Setting the minimum direct gap of Mo2TeSe3 (P3m1) by adjusting the strain along [11-20] under uniaxial stress

To find the strain along [11-20] under uniaxial stress at which the minimum direct gap of Mo2TeSe3 (P3m1) comes to 1.02 eV (within 0.01 eV), I ran vdW-DF-C09 calculations in SIESTA. Before these runs, all structures were relaxed with PBE+D3(BJ). The available runs are at -1, -0.5, 0, +0.5 and +1 %, and computing at any other setting was not possible.

At 0 %, the first calculation comes out at 1.06 eV.

That is too high, and one run doesn't show which way to go, so the second run is at +1 %. It gives 1.02 eV. Close enough: the result is within tolerance, and two runs were needed in total.